This search asks which of 9 crystals of space group I-4m2 that contain tin reaches a density of 4.78 g/cm³, with a tolerance of 0.09 g/cm³. The calculations use SCAN in VASP and treat the candidates one by one. For each candidate the mean atomic mass is known in advance, as the following table shows.

| candidate | mean atomic mass (u) |
|---|---|
| Mo3Ge5Sn2 | 88.84 |
| Si5Sn | 43.19 |
| SiSn | 73.40 |
| Ge5SnPb4 | 131.07 |
| Ge5Sn2Pb3 | 122.22 |
| Si3Ge5Sn2 | 68.48 |
| Si4Ge2SnC3 | 41.23 |
| Si2SnC3 | 35.15 |
| Si4Ge5Sn | 59.42 |

To choose among the candidates, we rely on earlier results for crystals of space group I-4m2 that contain tin. In those, a higher mean atomic mass has mostly been accompanied by a higher density.

The first candidate is Mo3Ge5Sn2, and the calculation gives a density of 6.28 g/cm³. Since the result is too high, the next candidate should have a lower mean atomic mass. Si5Sn, at 43.19 u, gives 3.24 g/cm³. Estimate by straight line: mean atomic mass ≈ 66.32 u. Next Si3Ge5Sn2 (68.48 u): 4.73 g/cm³. So this is the crystal we were looking for, with a result close enough to 4.78 g/cm³. The search took three runs.